## Searching among crystals that contain magnesium for a chosen band gap

Among 14 crystals that contain magnesium, is there one whose band gap comes to 2.99 eV, within 0.10 eV? The band gap of each candidate is worked out in turn, using PBE in GPAW 26.7.0. Each structure had first been relaxed with PBEsol, a separate method from that used for the calculations themselves.

For every candidate, the mean atomic mass is known in advance:

```json
[
  {"candidate": "MgAg2SiTe4 (Ama2)", "mean atomic mass (u)": 97},
  {"candidate": "MgTe (wurtzite)", "mean atomic mass (u)": 76},
  {"candidate": "Mg2PBr (P-6m2)", "mean atomic mass (u)": 40},
  {"candidate": "CaMg2BiP (P3m1)", "mean atomic mass (u)": 66},
  {"candidate": "MgCd2Te3 (P3m1)", "mean atomic mass (u)": 105},
  {"candidate": "MgSnN2 (P-6m2)", "mean atomic mass (u)": 43},
  {"candidate": "Ca2MgBi2H4O10 (P-1)", "mean atomic mass (u)": 36},
  {"candidate": "MgCdNF (P3m1)", "mean atomic mass (u)": 42},
  {"candidate": "Mg2In2HgBi (Pm)", "mean atomic mass (u)": 115},
  {"candidate": "Mg2Zn3CdS6 (P3m1)", "mean atomic mass (u)": 46},
  {"candidate": "Mg3TeO6 (R-3)", "mean atomic mass (u)": 30},
  {"candidate": "MgPd5P (P4/mmm)", "mean atomic mass (u)": 84},
  {"candidate": "MgHgS2 (P4/mmm)", "mean atomic mass (u)": 72},
  {"candidate": "MgZnSi2O6 (R3)", "mean atomic mass (u)": 24}
]
```

Previous results for crystals that contain magnesium suggest a useful rule: where the mean atomic mass is higher, the band gap is mostly smaller. The search makes use of this.

1. The first candidate is CaMg2BiP, with a band gap of 0.66 eV.
2. Since the value is below the target, a crystal with a lower mean atomic mass comes next. MgZnSi2O6, whose mean atomic mass is 24 u, yields 4.64 eV.
3. To bring the value down, the next choice has a higher mean atomic mass: Mg2Zn3CdS6, at 46 u, giving 1.86 eV.
4. A straight line through the last two results puts the target at a mean atomic mass of about 37 u. The nearest of the remaining candidates is Ca2MgBi2H4O10, at 36 u, and it gives 1.51 eV.
5. Ca2MgBi2H4O10 goes the wrong way, which shows that the mean atomic mass alone does not decide the outcome. The search continues. Since the value is below the target, a crystal with a lower mean atomic mass comes next. Mg3TeO6, whose mean atomic mass is 30 u, yields 2.99 eV.

This crystal is the one the search set out to find.